Selecting among crystals of space group I-4m2 by their c-axis lattice thermal conductivity at 300 K

We searched 10 crystals of space group I-4m2 for a c-axis lattice thermal conductivity at 300 K of 35.70 W/(m K) (within 1.00 W/(m K)). The c-axis lattice thermal conductivity at 300 K of each candidate was computed in turn with PBEsol in VASP 6.6.1.

Earlier calculations give the transverse speed of sound for every candidate, as summarised in the following table.

| candidate | transverse speed of sound (km/s) |
|---|---|
| Zn2CdSeS2 | 2.281 |
| Ga2InSb2As | 2.208 |
| AlGa2In2Sb5 | 2.173 |
| GaIn2Sb3 | 1.998 |
| Al3As2P | 3.554 |
| KLiZnTe2 | 1.593 |
| Al3Sb2As | 2.772 |
| ZnCd2S3 | 2.130 |
| AlB2N3 | 8.028 |
| MgZn2Te3 | 1.917 |

Among crystals of space group I-4m2, a higher transverse speed of sound has mostly gone together with a higher c-axis lattice thermal conductivity at 300 K in earlier results. This trend guides which candidate we try next.

The first candidate is MgZn2Te3, with a c-axis lattice thermal conductivity at 300 K of 7.53 W/(m K).

Since the value is too low, the next candidate should have a higher transverse speed of sound. We chose Al3Sb2As, with 2.772 km/s, and found 20.13 W/(m K).

Drawing a straight line through the last two points, we expect the target at a transverse speed of sound of roughly 3.829 km/s. Al3As2P, at 3.554 km/s, is the nearest of those remaining and gives 35.14 W/(m K).

This is close enough to 35.70 W/(m K) to satisfy the tolerance, and we take this crystal as the result.